Screening crystals that contain cobalt for a target density

Calculations with PBEsol in CP2K 2026.2 are made one candidate at a time to find which of 14 crystals that contain cobalt has a density of 9.06 g/cm³, within 0.40 g/cm³. The mean atomic mass of each candidate is already known and is listed below.

```
candidate,mean atomic mass (u)
TaCoSn (half-Heusler),119.53
Co2Ni3Si10 (I4/mmm),38.32
FeCoB2 (Amm2),34.10
CoCu (CsCl type),61.24
CoSn (CsCl type),88.82
CoSn (NiAs type),88.82
Al4Co2RhRu (I4/mmm),53.72
Al8CoCu3 (C222),38.79
Li2CoSnS4 (I-42m),39.97
CoRe2B2 (P4/mbm),90.59
ZrTiCoSi2 (I-4m2),50.84
NbCoIrRu (Pmmm),111.28
NbCoSi (P-62m),59.97
CoNi3GePb (P3m1),85.81
```

Earlier results for crystals that contain cobalt show that a higher mean atomic mass mostly comes with a higher density. This trend guides the choice of candidates.

The calculation for TaCoSn, chosen first, gives a density of 11.41 g/cm³.

The result is too high. The next candidate, CoRe2B2, has a lower mean atomic mass (90.59 u) and gives 15.37 g/cm³.

With CoRe2B2, the result moved away from the target instead of toward it. The mean atomic mass evidently does not account for everything, and the search continues. With the result too high, the search turns to a lower mean atomic mass. Co2Ni3Si10, with 38.32 u, gives 4.99 g/cm³.

A linear estimate based on the last two results points to a mean atomic mass of about 58.82 u, and NbCoSi, the nearest remaining candidate at 59.97 u, yields 7.58 g/cm³.

With the result too low, the search turns to a higher mean atomic mass. CoCu, with 61.24 u, gives 9.22 g/cm³.

This crystal therefore meets the criterion, and the search stops after five runs.